### Searching among crystals of three elements for a prescribed minimum direct gap

Which of 9 crystals of three elements attains a minimum direct gap of 3.283 eV, within a tolerance of 0.090 eV? Candidates are calculated in turn, at the HSE06@PBE level in GPAW. The calculations start from structures that had been relaxed with PBEsol.

The table below gives the mean atomic mass of each candidate, which is known in advance.

```
candidate  structure  mean atomic mass (u)
Sr3AsN         Pm-3m                    70
Mg5Te4Se         I-4                    71
In3AsP2           Cc                    80
WSnO5           I4mm                    55
Zn3HgS4        P-4m2                    66
CaMg2N2        P-3m1                    23
Mg2PI           P3m1                    52
Pb8Te7S         Pmmm                   161
MgSiSb2       Pna2_1                    74
```

In earlier results for crystals of three elements, the mean atomic masses and minimum direct gaps have mostly moved in opposite directions, a higher mean atomic mass usually meaning a smaller minimum direct gap. The selection follows this pattern.

1. For In3AsP2, the first crystal calculated, the minimum direct gap is 0.960 eV.
2. Being too low, the result points towards a lower mean atomic mass. The choice falls on CaMg2N2 (23 u), which gives 3.270 eV.

This is the crystal that was looked for, and no further candidates need be examined.